This search looked for a crystal among 9 crystals that contain manganese whose maximum zone-centre phonon frequency without LO shift was 229.13 cm⁻¹ to within 6.00 cm⁻¹. Each candidate was calculated separately with PBEsol in VASP. Earlier calculations had already given volume per atom for every candidate. These values are listed below.

| candidate | structure | volume per atom (Å³) |
|---|---|---|
| MnCu3 | Cu3Au type | 12.01 |
| TiVMnFe | P4mm | 11.90 |
| MnAlCdCu | P4mm | 14.26 |
| Mn2Co | Fmmm | 10.57 |
| MnPtGe | P6_3/mmc | 14.46 |
| MnGa | P4/mmm | 12.77 |
| MnInNi2 | Heusler | 13.23 |
| MnPb | CsCl type | 20.66 |
| MnRuP2 | P2_1/m | 12.03 |

For crystals that contain manganese, earlier results indicated that maximum zone-centre phonon frequency without LO shift mostly fell as volume per atom rose, with a larger volume per atom giving a lower maximum zone-centre phonon frequency without LO shift. Candidates were chosen accordingly.

The first calculation, for MnAlCdCu, gave 310.53 cm⁻¹.

The result was above the target, so the next candidate had a larger volume per atom. This was MnPtGe (14.46 Å³), which gave 232.92 cm⁻¹.

This crystal was within the tolerance of the target, and the search ended after two runs.